The question here concerns PbBr2 (R-3m): what number of layers brings its minimum direct gap to 2.541 eV, give or take 0.040 eV? Calculations with rVV10, carried out in Quantum ESPRESSO 7.5, provide the answer. The settings available for the runs are limited to 1, 2, 3 and 5 layers.

The search opens with a run at 3 layers, and the result is 2.411 eV. Because the value falls short of the target and one point alone does not reveal the trend, we add a run at 5 layers, which yields 2.316 eV. The direction proved wrong, so we go to the other side, to 2 layers, where the result is 2.554 eV. Since this is within the tolerance, no further runs are needed, and the search ends after three runs.